At which biaxial strain in the (111) plane does the strain normal to the plane of AlAs (zinc blende) come to 1.093 %, within 0.100 %? This is found out here by a series of calculations with PET-MAD-S 1.6+D3(BJ), carried out in UPET 0.3.1. Calculations can be run only at the following settings: -2, -1, +1 and +2 %.

The search is started at -1 %, where 0.524 % is obtained. A value that is too low has been obtained. As a crystal that is stretched in a plane usually gets thinner across it, the next run is made at -2 %. This run yields 1.049 %. This is within the tolerance, so the search is complete.